Calculations with r2SCAN+rVV10 in VASP serve to determine the biaxial strain in the (0001) plane at which V2SiS2N2 (P-6m2) reaches a density of 4.77 g/cm³, within 0.01 g/cm³. Calculations can be carried out only at the following settings: -2.4, -1.6, -0.8 and 0 %.

Starting at 0 %, the result is 4.58 g/cm³.

So far the result is too low, and stretching a crystal usually lowers its density. This points to −1.6 % as the next setting, which yields 4.71 g/cm³.

Drawing a straight line through the last two results points to about −2.34 %. At −2.4 %, the nearest setting available, the result is 4.77 g/cm³.

Here the result falls within the tolerance, which concludes the search.

Listed in the following table are all runs, in the order they were made.

| strain (%) | density (g/cm³) |
|---|---|
| 0 | 4.58 |
| −1.6 | 4.71 |
| −2.4 | 4.77 |